How the pressure is chosen to give Mo2SiGe3 (Pm) a wanted volume per atom

At which pressure does the volume per atom of Mo2SiGe3 (Pm) come to 15.11 Å³, within 0.05 Å³? This is found out here by a series of calculations with PBEsol, carried out in GPAW 26.7.0. For this question, the settings at which runs can be carried out are 0, 5, 10 and 15 GPa, and no others.

The first run is made at 10 GPa, and a value of 14.38 Å³ is obtained.

The result obtained so far is too low. This can be corrected by using the fact that pressure lowers the volume per atom. On that basis 5 GPa is chosen, giving 14.72 Å³.

A straight line through the last two runs reaches the target at about -0.7 GPa. The nearest setting available is 0 GPa, where 15.10 Å³ is obtained.

This is within the tolerance, so the search is complete.